## Biaxial strain in the (100) plane as a handle on the maximum zone-centre phonon frequency without LO shift of SnO2 (rutile)

We look for the biaxial strain in the (100) plane that gives SnO2 (rutile) a maximum zone-centre phonon frequency without LO shift of 788 cm⁻¹, within 1 cm⁻¹, using HSE06 calculations in the unnamed plane-wave code. Runs can only be set up at the following settings: -3.6, -2.4, -1.2 and 0 %.

The search begins at 0 %, which gives 776 cm⁻¹.
Since the starting setting was an extreme one and its result came out too low, the search can only move in one direction. Trying −2.4 % gives 791 cm⁻¹.
Since the results at −2.4 % and 0 % lie on either side of the target, −1.2 % is tried next and gives 784 cm⁻¹.
In the end, neither −2.4 % nor −1.2 % gives a result within the tolerance, although 788 cm⁻¹ lies between their results and the two settings are neighbours. The closer one is −2.4 %, at 791 cm⁻¹. A straight line through both results hits the target near −1.9 %.